The task is to find the pressure at which Ru (hcp) has a maximum zone-centre phonon frequency without LO shift of 269.8 cm⁻¹, to within 0.6 cm⁻¹. Calculations with PBEsol, run in CP2K 2026.2, are used for this. Only the settings 0, 1.5, 3 and 4.5 GPa can be computed.

The first run, at 0 GPa, gives 268.5 cm⁻¹. An extreme setting was used first, and the value it produced is below the target. Because no setting lies further out, the search proceeds inward to 1.5 GPa, which gives 271.6 cm⁻¹. The target of 269.8 cm⁻¹ falls between the results of two adjacent settings, 0 GPa and 1.5 GPa. Both miss the tolerance. The nearer result belongs to 0 GPa and is 268.5 cm⁻¹. On a straight line between the two results, the target is reached at about 0.6 GPa.